Among 14 point defects in crystals that contain selenium, one with a change in volume per atom of −2.04 % is sought. The tolerance is 0.30 %. Candidates are calculated one after the other with rev-vdW-DF2 in Quantum ESPRESSO.

Earlier calculations supply the distance to the site's neighbours. The table gives it for every candidate.

```
candidate    crystal structure                      defect  mean distance to neighbours (Å)
Mo2SeS3                   P3m1  Cl-doped, cell of 24 atoms                             2.50
SnSeS                     P3m1  Mo-doped, cell of 24 atoms                             2.45
GeSnSe4                   P2/m  Sb-doped, cell of 24 atoms                             2.74
GeSnSe2                 Pmn2_1                      25% Bi                             2.88
WMo2Se2S4                 P3m1  Br-doped, cell of 36 atoms                             2.63
Ge4TeSe2S                   Pm                    12.5% Sb                             2.76
Mo2Te3Se                  Pmm2   P-doped, cell of 24 atoms                             2.39
Mo2TeSeS2                 P3m1  Bi-doped, cell of 24 atoms                             2.86
WMoSeS3                   P3m1  Nb-doped, cell of 24 atoms                             2.45
Bi2Sb2Te5Se                 Cm  Br-doped, cell of 30 atoms                             3.13
Pt3Se5S                     Cm  Sb-doped, cell of 27 atoms                             2.66
TiMoTe3Se                 P3m1   P-doped, cell of 24 atoms                             2.43
TiMoSe4                  P-6m2                    11.1% Nb                             2.58
GeSnSeS                 Pmn2_1                      25% Sb                             2.94
```

Among point defects in crystals that contain selenium, a larger distance to the site's neighbours mostly goes with a larger change in volume per atom. Earlier results show this. The choice of candidate follows from it. The opening candidate is TiMoSe4 with 11.1% Nb, with a result of 0.01 %. This lies above the target. The search moves to a smaller distance to the site's neighbours. The candidate is P-doped Mo2Te3Se (2.39 Å), and it gives −2.27 %. This crystal is the one sought. The search ends.